# Finding the share of Sn replaced by Si that gives SnO2 (rutile) the wanted mean nearest-neighbour distance

At what share of Sn replaced by Si does SnO2 (rutile) reach a mean nearest-neighbour distance of 1.8356 Å, within 0.0020 Å? To find out, I run calculations with rigid-ion Morse in LAMMPS 22 Jul 2025. The calculations can be set up at 0, 25, 50, 75 and 100 %, and at no other settings.

First run: at 100 %, the value is 1.8118 Å. Only one direction is open now. The first run used the setting at the edge of the range and fell short, so the next run uses 50 %. Its result is 1.8415 Å. The target lies between the results at 50 % and 100 %, so the next run is at 75 %, between them. It gives 1.8364 Å. This lies within the tolerance of the target, so the search ends here.